### Matching a target ionisation energy within films with (010) faces

Target: an ionisation energy of 6.8 eV, within 0.1 eV. Candidates: 12 films with (010) faces. I calculate them one by one with HSE06@PBE, in GPAW. Structural relaxation was done separately, with PBEsol. Each candidate's band gap, taken from earlier calculations, is shown below.

| candidate | crystal structure | film | band gap (eV) |
|---|---|---|---|
| SiGeO4(010) | Pc | 14.1 Å | 4.900 |
| GeSnTe2(010) | Cm | 6.4 Å | 0.610 |
| NaLiSb2Se4(010) | Cm | 8.6 Å | 0.750 |
| CsCNO(010) | Pnma | 9.6 Å | 5.612 |
| KCSN(010) | – | 13 Å, S at the surface | 5.292 |
| Zn3SeS2(010) | Imm2 | 11.6 Å | 3.096 |
| GeSnS2(010) | Cm | 3.9 Å | 1.781 |
| GaAl3N4(010) | Cm | 6.3 Å | 3.834 |
| CaC2(010) | C2/c | 8.2 Å | 3.397 |
| Al3Ga2As3P2(010) | Cm | 7.9 Å | 1.880 |
| Ge2SnTe3(010) | Cm | 8.5 Å | 0.932 |
| BiSb3Te4Se2(010) | Cm | 4.2 Å | 1.919 |

I rely on a trend seen in earlier results for films with (010) faces: a larger band gap usually means a higher ionisation energy.

1. Zn3SeS2(010) comes first. It gives 6.5 eV.
2. Too low a result was obtained, and the next candidate, CaC2(010), was picked for its larger band gap of 3.397 eV. Its result is 6.2 eV.
3. Against expectation, CaC2(010) ends up further from the target. Other things besides the band gap matter. I carry on. Since the result is below the target, I chose a crystal with a larger band gap, namely SiGeO4(010) (4.900 eV), which gave 9.4 eV.
4. A straight line through the last two results puts the target at a band gap of about 3.679 eV. Of those left, GaAl3N4(010) comes nearest, at 3.834 eV. It gives 6.8 eV.

This crystal fits, which ends the search.